## Search of crystals of three elements for a wanted maximum atomic spin moment

The question is which of 14 crystals of three elements has a maximum atomic spin moment of 2.78 μB, within 0.20 μB. The maximum atomic spin moment is calculated with PBE+U in VASP 6.6.1, one candidate at a time. The table below lists the volume per atom of each candidate, as known from earlier calculations.

| candidate | volume per atom (Å³) |
|---|---|
| Sr2Ni2O5 (Pbam) | 12.86 |
| EuNiF4 (Cmc2_1) | 14.05 |
| V2Ir2O7 (Fd-3m) | 10.66 |
| Mn2SbO5 (P-1) | 13.39 |
| Cs5Fe3O6 (I-42d) | 24.09 |
| CrOsO4 (C2/m) | 10.70 |
| K5MnF9 (Pmc2_1) | 18.25 |
| Eu2Os3B5 (C2) | 14.64 |
| GdIn4Ir (P2_1/m) | 23.60 |
| GdMg4Zn8 (C2/m) | 18.19 |
| Ni5MoO8 (C2/m) | 10.79 |
| CaEuGe (Pnma) | 30.29 |
| Gd4Cu5P7 (I-42m) | 17.35 |
| Sr3V2O7 (I4/mmm) | 13.11 |

Among crystals of three elements, a larger volume per atom mostly goes with a larger maximum atomic spin moment, at least in earlier results. That is a useful guide here.

Starting with K5MnF9, the result is 2.99 μB. To bring the value down, Gd4Cu5P7 is next, as its volume per atom is smaller (17.35 Å³). The result is 6.90 μB. That moved away from the target for Gd4Cu5P7, so the rule based on volume per atom clearly has limits. Since the result is above the target, I picked CrOsO4, with a smaller volume per atom of 10.70 Å³, and got 2.81 μB. This crystal matches 2.78 μB within tolerance, which ends the search.